# Selecting films that contain lutetium by work function

Among 14 films that contain lutetium, the one sought has a work function of 3.4 eV, allowing 0.1 eV. Its work function is obtained candidate by candidate with r2SCAN in the unnamed plane-wave code. Each candidate's mean nearest-neighbour distance, taken from earlier calculations, is shown in the following table.

```
candidate	crystal structure	film	mean nearest-neighbour distance (Å)
LuRuB4(010)	Pbam	11.4 Å	1.946
LuYS2(001)	–	11 Å, Y at the surface	2.685
LuS(10-10)	NiAs type	9.4 Å	2.680
LaLu(11-20)	–	11 Å, La at the surface	3.412
CaLa2Lu3(11-20)	–	11 Å, Ca at the surface	3.387
ThLuAl6(11-20)	P-6m2	12.6 Å	2.796
Lu4Zn2CuIr(10-10)	R-3m	6.9 Å	2.806
LuNi2B2C(100)	I4/mmm	3.5 Å	1.794
LuNi2Ge2(100)	I4/mmm	8.1 Å	2.417
LuC2(100)	I4/mmm	5.3 Å	1.662
LuZrS2(001)	–	11 Å, Zr at the surface	2.641
LuRu2Si2(100)	I4/mmm	8.3 Å	2.480
Ba2LuCu3O6(101)	P4/mmm	3.6 Å	1.995
La2Lu3Sc(11-20)	–	11 Å, Sc at the surface	3.420
```

Within films that contain lutetium, earlier results link a larger mean nearest-neighbour distance to a smaller work function in most cases, which guides the choice of candidates.

The first candidate is LuRuB4(010), with a work function of 4.5 eV. With the result too high, Lu4Zn2CuIr(10-10) is chosen for its larger mean nearest-neighbour distance of 2.806 Å. It returns 3.4 eV. This crystal matches the target of 3.4 eV and is the one that was looked for. The search ends after two runs.